For TaNbW2 (P2/m), we look for the strain along [010] under uniaxial stress that brings the uniaxial stress to -3.4 GPa, within 0.6 GPa. Each run uses PBE in VASP 6.6.1. The settings we can actually compute are -3, -1.5, +1.5 and +3 %, and that is the full list.

The first run, at -3 %, gives -7.2 GPa. Right now we are too low. Here the physics helps: more stretching needs more tensile stress. That points us to +1.5 %, which gives 2.4 GPa. The linear estimate from the last two runs puts the target at about -1.2 %. So we go to -1.5 %, the nearest setting we have, which gives -3.3 GPa. Close enough: the result sits within the tolerance, so the search ends here.